Among 12 crystals that contain oxygen, the search is for one with a band gap of 4.031 eV within 0.200 eV, using r2SCAN+SOC calculations in the unnamed code, one candidate at a time. Relaxation of the crystal structures had been done beforehand with PBEsol. The following table gives the mean atomic mass of each candidate, which is already known.

```json
[
  {"candidate": "Li7BiO6 (R3)", "mean atomic mass (u)": 25},
  {"candidate": "ZrHfO4 (I-4m2)", "mean atomic mass (u)": 56},
  {"candidate": "ZrO2 (P2_1/c)", "mean atomic mass (u)": 41},
  {"candidate": "InCuO2 (P3m1)", "mean atomic mass (u)": 53},
  {"candidate": "Sr3Zr2TiO9 (Cmmm)", "mean atomic mass (u)": 42},
  {"candidate": "Mg3Zn2HgO6 (C2)", "mean atomic mass (u)": 42},
  {"candidate": "GeO2 (P3_121)", "mean atomic mass (u)": 35},
  {"candidate": "ZnSiO3 (R-3)", "mean atomic mass (u)": 28},
  {"candidate": "SrNiTeO (Cmcm)", "mean atomic mass (u)": 72},
  {"candidate": "Ta3NbO10 (Amm2)", "mean atomic mass (u)": 57},
  {"candidate": "WO2 (rutile)", "mean atomic mass (u)": 72},
  {"candidate": "CdHgO2 (P4/mmm)", "mean atomic mass (u)": 86}
]
```

In earlier results for crystals that contain oxygen, the band gap is mostly smaller where the mean atomic mass is higher. This is used to choose the next candidate.

1. The first candidate is WO2, with a band gap of 0.000 eV.
2. The value lies below the target, so the search turns to a lower mean atomic mass and takes GeO2, at 35 u. This gives 3.860 eV.

Its value matches the target of 4.031 eV within the tolerance, so the search ends here.